The aim here is to find the biaxial strain in the (0001) plane at which MgSnO3 (R-3) has a band gap of 2.498 eV, within 0.010 eV, using WC calculations in SIESTA. The permitted settings are fixed at -1.5, -1, -0.5 and 0 %, and no other values can be requested.

A first calculation at 0 % returns 2.365 eV. With the first run at the limit of the range giving too low a value, the remaining settings all lie on one side of it. Of these, -0.5 % is taken next. The result is 2.424 eV. The last two runs, joined by a straight line, point to about -1.13 %. Running at the nearest available setting, -1 %, gives 2.475 eV. The change was in the right direction but too small, so we go further, to -1.5 %, which yields 2.528 eV. The workflow reports no suitable setting. The target, 2.498 eV, falls between the results of the adjacent settings -1.5 % and -1 %, and neither is within the tolerance. -1 % is the closer, giving 2.475 eV. A linear estimate puts the crossing at about -1.22 %.